# The Young's modulus of crystals of space group P2_1: locating a target value

Exercise: which of 13 crystals of space group P2_1 has a Young's modulus of 122.6 GPa, within 8.0 GPa? The Young's modulus is calculated with PET-OMat-S in UPET 0.3.1, one candidate at a time. Each candidate's volume per atom is known from earlier calculations and is shown in the table.

```
candidate   volume per atom (Å³)
Na5AlSe2S2                  24.5
Pd2Sb2PI                    22.8
HfNbO4                      11.5
CoPdSiGe                    13.8
CsBiP2Se6                   32.2
AgBiP2Se6                   29.5
IrRuSiGe                    14.5
Pd2Sb2PBr                   21.7
Pd4Ge2SnPb                  18.7
Ga3AsPN                     18.0
VMnSi2                      12.4
FePtGe2                     14.8
Pd2Sb2PCl                   21.1
```

Earlier results for crystals of space group P2_1 show that those with a larger volume per atom mostly have a lower Young's modulus. We use this to choose the next candidate.

The first candidate is Pd4Ge2SnPb. Its Young's modulus comes out as 88.9 GPa.

We are too low. A crystal with a smaller volume per atom should help. FePtGe2 has 14.8 Å³ and gives 106.8 GPa.

The result lies below the target. So we turn to CoPdSiGe, which has a smaller volume per atom of 13.8 Å³. Its value is 121.6 GPa.

This crystal meets the target of 122.6 GPa. We stop after three runs.